Search over biaxial strain in the (010) plane for a target mean nearest-neighbour distance in HfTi2NiSi4 (Pm)

At which biaxial strain in the (010) plane does the mean nearest-neighbour distance of HfTi2NiSi4 (Pm) come to 2.4501 Å, within 0.0008 Å? We answer this with PET-OMat-S runs in UPET. The only settings we can calculate are -3, -2, -1 and 0 %.

The run at 0 % gives 2.4666 Å. The value so far is too high. Since stretching a crystal usually moves its atoms apart, the next run moves to -2 %, which gives 2.4566 Å. Drawing a straight line through the last two points puts the target near -3.3 %. At -3 %, the nearest option, we obtain 2.4504 Å. This meets the target of 2.4501 Å, so no further runs are needed.